The target was a mean nearest-neighbour distance of 2.3861 Å for Al4AsP3 (I-42m), within 0.0006 Å, reached by varying the biaxial strain in the (001) plane. The calculations used MACE-MPA-0 in MACE 0.3.16. Runs were possible only at -1, -0.5, 0, +0.5 and +1 %.

The first run, at -1 %, gave 2.3831 Å.

The last value came out too low. As stretching a crystal usually moves its atoms apart, the appropriate side was clear, and -0.5 % produced 2.3861 Å. This was close enough to 2.3861 Å to end the search. In total it took two runs.